Calculations with r2SCAN+SOC in the unnamed code are used to locate the strain along [0001] under uniaxial stress at which the volume per atom of TaN (WC type) reaches 10.796 Å³ to within 0.020 Å³. Runs are limited to 0, +1.5, +3 and +4.5 %, and no intermediate settings are available.

Starting at 0 %, we obtain 10.756 Å³. So far the value is too low. It is known that stretching a crystal usually gives it more volume. The search therefore moves to +1.5 %, which gives 10.865 Å³. None of the available settings gives a result within the tolerance of the target value. The target, 10.796 Å³, lies between the results for 0 % and +1.5 %, which are adjacent settings. The closest result is 10.756 Å³, for 0 %, and a straight line between the two results meets the target at about +0.6 %.